### A step-by-step screen of films with (11-20) faces for a wanted ionisation energy

Here we search among 9 films with (11-20) faces for a crystal with an ionisation energy of 5.68 eV, give or take 0.08 eV. Each candidate is calculated separately with PBEsol in ABINIT.

Earlier calculations have already provided the band gap for every candidate, as shown in the table below.

\begin{tabular}{lrrr}
\hline
candidate & crystal structure & film & band gap (eV) \\
\hline
GaInP2(11-20) & R3m & 8.0 Å & 1.25 \\
GeS(11-20) & R3m & 9.4 Å & 0.65 \\
LiNbO3(11-20) & R3c & 7.7 Å & 2.90 \\
InGaZnO4(11-20) & R3m & 6.6 Å & 1.59 \\
ZnHg4Se5(11-20) & R3m & 6.4 Å & 0.85 \\
In2CS(11-20) & P3m1 & 3.8 Å & 1.11 \\
Ga5As2P3(11-20) & R3m & 7.8 Å & 1.02 \\
BiSbTe(11-20) & P3m1 & 6.6 Å & 0.37 \\
ScN(11-20) & P6\_3/mmc & 9.2 Å & 0.76 \\
\hline
\end{tabular}

We can let earlier results guide the search. Among films with (11-20) faces, those with a larger band gap have mostly also shown a higher ionisation energy.

The first candidate is Ga5As2P3(11-20), and the calculation gives an ionisation energy of 5.19 eV. The result is too low. Following our rule, we turn to InGaZnO4(11-20), which has a larger band gap of 1.59 eV, and obtain 6.38 eV. A linear estimate from the last two results gives a band gap of about 1.25 eV. The closest remaining candidate is GaInP2(11-20), at 1.25 eV. The result is 5.32 eV. This is where the search finishes, and it finishes without finding the crystal we wanted. From what we have learned so far, and following the rule behind the search, its band gap ought to fall between 1.25 eV and 1.59 eV. None of the remaining candidates has a band gap in that interval, so no further runs are needed. For reference, the best result came from GaInP2(11-20), at 5.32 eV.